Which of 11 crystals of space group P1 has a formation energy of -2.0705 eV/atom, within 0.0900 eV/atom? To answer this, we calculate the formation energy with PBEsol in VASP 6.6.1, one candidate at a time.

We start from the mean atomic mass, which is known for all candidates. It is listed here:

| candidate | mean atomic mass (u) |
|---|---|
| AlGa3In8P12 | 64 |
| Al2Ga3InAs4P2 | 62 |
| TiSi2GeN4O2 | 26 |
| ZnCu2SnSe2S2 | 67 |
| Al4In2WO12 | 38 |
| KNaGa2O4 | 33 |
| Al4B4Sb2AsP5 | 39 |
| TiSiSnO6 | 32 |
| TeSe5 | 87 |
| K2Li8NbSbO10 | 23 |
| AlAgSiTeSe3 | 75 |

Since earlier results for crystals of space group P1 show that a higher mean atomic mass mostly goes with a higher formation energy, we can use the mean atomic mass to guide the choice.

1. We begin with Al2Ga3InAs4P2. Its formation energy comes out as -0.3478 eV/atom.
2. This is too high, so a crystal with a lower mean atomic mass comes next: K2Li8NbSbO10, with 23 u. It gives -2.1040 eV/atom.

That is close enough to -2.0705 eV/atom, and the search ends with this crystal.